The task here is to find the strain along [110] under uniaxial stress at which the volume per atom of BaHg2As2 (I4/mmm) comes to 25.35 Å³, within 0.02 Å³. We answer it by calculation with PBEsol in VASP. Only a discrete set of settings can be examined here, namely -2.4, -1.2, 0, +1.2 and +2.4 %.

We begin at +1.2 % and obtain 25.70 Å³. The value so far is too high. Since stretching a crystal usually gives it more volume, the next setting lies on the side that corrects this, and it is 0 %. It gives 25.59 Å³. A straight line through the last two runs reaches the target at about -2.6 %. The nearest setting available is -2.4 %, which gives 25.36 Å³. This lies within the tolerance of the target, so the search ends after three runs.

The following table summarizes the runs just described, listed in the order in which they were made.

```
strain (%)  volume per atom (Å³)
1.2                        25.70
0                          25.59
-2.4                       25.36
```